Using VASP 6.6.1 with PBE, we search for the biaxial strain in the (010) plane that brings the volume per atom of PdPtSi2 (Pmc2_1) to 15.38 Å³ within 0.03 Å³. Only the settings 0, +1.2, +2.4 and +3.6 % are admissible for the calculations.

At 0 %, the initial calculation yields 15.22 Å³.

+2.4 % is chosen next because the value is too low and stretching a crystal usually gives it more volume. This run gives 15.59 Å³.

From a straight line through the last two runs, the target lies near +1.0 %. Running at the nearest setting, +1.2 %, yields 15.40 Å³.

The search is complete after three runs, since this value matches the target within the tolerance.